At which share of Se replaced by S does the band gap of GeSe2 (Fdd2) reach 2.82 eV, within 0.05 eV? Calculations with r2SCAN in the unnamed plane-wave code answer this. The geometries come from an earlier relaxation with PBEsol. Runs are possible only at 0, 25, 41.7, 75 and 100 %.

The first run, at 25 %, gives 1.92 eV. The result lies below the target. The direction is not yet known from a single run. A second run at 41.7 % gives 2.08 eV.

The value moved the right way but is still short of the target. Going on to 75 % gives 2.32 eV. That moved toward the target but stopped short. A run further on, at 100 %, gives 2.80 eV. This lies within the tolerance. The search ends after four runs.

All runs are listed below in the order they were made.

```
share replaced (%)  band gap (eV)
25                           1.92
41.7                         2.08
75                           2.32
100                          2.80
```